Required strain along [100] under uniaxial stress for a given density of Ni3PtGe4 (Pmc2_1)

The question is at which strain along [100] under uniaxial stress the density of Ni3PtGe4 (Pmc2_1) reaches 10.011 g/cm³, within 0.005 g/cm³. I answer it with LDA calculations in VASP. I can run the calculation at 0, +1.5, +3 and +4.5 % and at no other setting.

A first calculation at 0 % yields 10.120 g/cm³. Status: the value is too high. From physics, stretching a crystal usually lowers its density. I therefore ran +3 % next, which returned 10.047 g/cm³.

The straight line through the last two results meets the target at about +4.5 %. At +4.5 %, the closest setting, the result is 10.012 g/cm³. The result is within tolerance of the target, so no further runs are needed. Total: three runs.